**Searching crystals that contain aluminium for a target minimum direct gap**

The task is to find, among 9 crystals that contain aluminium, a crystal with a minimum direct gap of 0.676 eV, within 0.100 eV. Each candidate is calculated in turn with revPBE in SIESTA 5.4.2. The crystal structures were relaxed beforehand with LDA.

Below, each candidate is listed with its mean atomic mass, which we already know.

| candidate | structure | mean atomic mass (u) |
|---|---|---|
| Al2GaInO6 | P-3m1 | 33.5 |
| AlGaO3 | R32 | 28.9 |
| Al2Ga2InAs5 | R3m | 68.3 |
| ScAlO3 | R32 | 24.0 |
| LuAlO3 | R32 | 50.0 |
| Mg2Sc2AlGaO8 | Pm | 25.9 |
| AlInO3 | R32 | 38.0 |
| AlGa4P5 | R3m | 46.1 |
| Al2GaInS6 | R3 | 43.1 |

We let earlier results for crystals that contain aluminium guide the choice. In those, the ones with a higher mean atomic mass mostly have a smaller minimum direct gap.

First up is Mg2Sc2AlGaO8. Its minimum direct gap is 4.048 eV. Since the result is above the target, we pick a crystal with a higher mean atomic mass, namely Al2Ga2InAs5 (68.3 u). It gives 0.636 eV. With this result within the tolerance, we have found our crystal after two runs in total.